Among 11 crystals of space group P4/mmm that contain tungsten, one is to be found whose density of states near the Fermi level equals 0.80 states/eV per atom within a tolerance of 0.02 states/eV per atom. The candidates are calculated one after another, with LAK in VASP. The calculations were performed on structures previously relaxed with PBEsol. Values of mean atomic mass, already available for all candidates, are listed here.

```
candidate	mean atomic mass (u)
ZrWN2	76
HfCo2W	120
TaCo6W	90
TcWO6	47
HfFe2W	119
CoNiW2	121
TiWN2	65
CoWSi4	59
TiRu2W	108
CuW	124
Al5CoW2	70
```

Earlier results for crystals of space group P4/mmm that contain tungsten show a tendency for a higher mean atomic mass to go with a higher density of states near the Fermi level, and this tendency guides the search.

The first candidate is TaCo6W, and its density of states near the Fermi level is found to be 0.76 states/eV per atom.

As the result is too low, TiRu2W is taken next, its mean atomic mass of 108 u being higher. The calculation gives 0.60 states/eV per atom.

Against expectation, TiRu2W has taken the search further from the target. Thus the mean atomic mass alone does not decide the outcome, and further candidates must be tried. As the result is too low, CuW is taken next, its mean atomic mass of 124 u being higher. The calculation gives 0.81 states/eV per atom.

The search is concluded here, as this crystal gives the required value.